Screening crystals of space group P3m1 for a target volume per atom

Using MACE 0.3.16 with MACE-MPA-0, I determine which of 10 crystals of space group P3m1 has a volume per atom of 20.6 Å³, to within 0.6 Å³, by calculating one candidate after another. The table lists the known mean atomic mass of each candidate.

```
candidate   mean atomic mass (u)
CuGeO2                      42.0
Nb2Mo2CN3                   54.0
In2CO                       64.4
Zn2Cd4Se5S                  83.9
Ga3InAs4                    78.0
EuZn2AsP                    77.7
Hf3Nb3C4                    86.2
Al3In2BN6                   33.8
Ga2SbAs                     84.0
Hf3Nb2                     144.3
```

Guide for the search: among crystals of space group P3m1, earlier results show that a higher mean atomic mass mostly comes with a larger volume per atom.

Run 1: Hf3Nb3C4, with a volume per atom of 14.3 Å³. The last value is too low. I continue with Hf3Nb2, whose mean atomic mass of 144.3 u is higher, and get 20.7 Å³. That matches the target of 20.6 Å³ within the tolerance, and I stop after two runs.